Calculations with vdW-DF-cx in SIESTA are used to find the number of layers at which WS2 (R3m) attains a band gap of 2.0 eV, to within 0.1 eV. The calculations start from structures that had already been relaxed with PBE+D3(BJ). Runs can be carried out at 1, 2, 3 and 5 layers, and at no other setting.

The first run, at 3 layers, gives 1.1 eV. To learn which way to move from a value below the target, a second calculation is carried out at 5 layers. It gives 0.9 eV. Reversing the direction of the last step, the next run at 1 layer gives 2.0 eV. The result therefore matches the target of 2.0 eV within the tolerance, and no further runs are needed.